To find a crystal with a band gap of 1.399 eV within 0.100 eV among 9 crystals of space group P4_32_12, candidates are calculated one after another with PBEsol in GPAW. The table below lists the volume per atom of every candidate, taken from earlier calculations.

```
candidate  volume per atom (Å³)
Ba3Pb2                   39.686
ZnP2                     19.370
CdP2                     22.770
GeO2                     14.746
Ba3Ge2                   33.232
C                         5.529
Ba3Sn2                   38.303
HgP2                     22.767
Ba3Si2                   32.421
```

The choice is guided by earlier results for crystals of space group P4_32_12: in these, a larger volume per atom mostly comes with a smaller band gap.

1. Calculation starts with GeO2, whose band gap comes out at 3.199 eV.
2. Since the result exceeds the target, the next choice is Ba3Si2, whose volume per atom of 32.421 Å³ is larger. It yields 0.365 eV.
3. Joining the last two points by a straight line gives about 25.972 Å³ as the volume per atom for the target. Among those left, CdP2 at 22.770 Å³ is nearest, with a result of 1.389 eV.

This is the crystal sought, and the search ends.